# The strain along [001] under uniaxial stress required for a target density of W2Si3Ge (Pm)

Which strain along [001] under uniaxial stress gives W2Si3Ge (Pm) a density of 10.346 g/cm³, within 0.020 g/cm³? Runs with PBEsol in VASP 6.6.1 settle the question. Calculations are available only at the following settings: -3, -1.5, 0, +1.5 and +3 %.

The run at −1.5 % comes first and gives 10.661 g/cm³. It is known that stretching a crystal usually lowers its density. As the value is too high, the search moves to +1.5 % and obtains 10.441 g/cm³.

A straight line through the two latest runs gives about +2.8 %. Rounded to the nearest setting, +3 %, the run yields 10.335 g/cm³. The value falls inside the tolerance around the target, 10.346 g/cm³, and the search ends.